### Biaxial strain in the (0001) plane required for a target mean nearest-neighbour distance of Si3Ge2 (R3m)

The biaxial strain in the (0001) plane is sought at which Si3Ge2 (R3m) has a mean nearest-neighbour distance of 2.385 Å within 0.001 Å. Each run is a PBEsol calculation in VASP. Runs can be performed at 0, +1, +2 and +3 % and at no other setting.

Starting at 0 % gives 2.378 Å. Because stretching a crystal usually moves its atoms apart, a value that is too low calls for a move to +2 %. That setting gives 2.390 Å. A straight line through the last two runs reaches the target at about +1.2 %. The nearest available setting, +1 %, gives 2.385 Å. The result is within the tolerance, so the search stops here, after three runs.